We want to find the biaxial strain in the (0001) plane at which the maximum zone-centre phonon frequency without LO shift of MnSe (NiAs type) reaches 207.76 cm⁻¹, within 0.70 cm⁻¹. We answer this with calculations using SevenNet-l3i5 in SevenNet 0.13.0. The runs are limited to 0, +1, +2 and +3 %.

We start at 0 %. The result is 216.74 cm⁻¹. The search started at one end of the range, and the result was too high. That leaves only the settings on one side. I chose +2 % for the next run. The result was 207.79 cm⁻¹. This is within the tolerance, and the search is finished.